Question: which of the 12 films with (11-20) faces has a surface energy of 0.455 J/m², within 0.060 J/m²? I calculate the surface energy with PET-OMat-S in UPET, one candidate at a time.

For each candidate the mean nearest-neighbour distance is already known from earlier calculations, as follows.

| candidate | crystal structure | film | mean nearest-neighbour distance (Å) |
|---|---|---|---|
| ScVC2(11-20) | R-3m | 7.7 Å | 2.05 |
| Si3SnC4(11-20) | P3m1 | 8.0 Å | 1.88 |
| ZnAl3C3(11-20) | R3m | 8.4 Å | 1.97 |
| BeGeAsP(11-20) | R3m | 3.8 Å | 2.21 |
| Ba3NaN(11-20) | P6_3/mmc | 12.5 Å | 3.03 |
| HgGeAsN(11-20) | P3m1 | 7.7 Å | 2.07 |
| CdS(11-20) | wurtzite | 8.3 Å | 2.51 |
| MgCd2AsP(11-20) | P3m1 | 4.2 Å | 2.61 |
| CuSi2P3(11-20) | P3m1 | 5.6 Å | 2.24 |
| GeSnC2(11-20) | R3m | 5.1 Å | 1.75 |
| AlB2P3(11-20) | P3m1 | 3.4 Å | 1.94 |
| ScTlS2(11-20) | P6_3/mmc | 3.7 Å | 2.63 |

I go by a trend from earlier results for films with (11-20) faces: the ones with a larger mean nearest-neighbour distance mostly have a lower surface energy.

I begin with ScVC2(11-20) and get 2.399 J/m².

That is above the target. I move to a larger mean nearest-neighbour distance and take Ba3NaN(11-20) (3.03 Å), which gives 0.105 J/m².

That is below the target. I move to a smaller mean nearest-neighbour distance and take ScTlS2(11-20) (2.63 Å), which gives 0.313 J/m².

The linear estimate from the last two results is a mean nearest-neighbour distance of roughly 2.36 Å. The closest remaining candidate is CuSi2P3(11-20), at 2.24 Å. Result: 0.471 J/m².

This is the crystal I was looking for, and the search ends after four runs.